**Phonon-limited electron mobility at 300 K normal to the strained plane of CdH2O2 (P-3m1) as a function of biaxial strain in the (0001) plane**

The task is to find the biaxial strain in the (0001) plane at which the phonon-limited electron mobility at 300 K normal to the strained plane of CdH2O2 (P-3m1) reaches 90 cm²/(V s), within 1 cm²/(V s). PBE+D3(BJ) calculations in Quantum ESPRESSO provide the answer. For the mobility, the bands were fitted to HSE06 in VASP, and the electron–phonon couplings come from a GGA in Quantum ESPRESSO. The available runs cover -1, 0, +1 and +2 % and no settings in between.

We start at 0 % and obtain 83 cm²/(V s).

The value falls short of the target. A single run gives no direction, so we try +2 % next and get 73 cm²/(V s).

A linear estimate from the last two results points to roughly -1.4 %, so the next run goes to -1 %, the closest available setting, and returns 90 cm²/(V s).

That result meets the tolerance, and the search ends after three runs.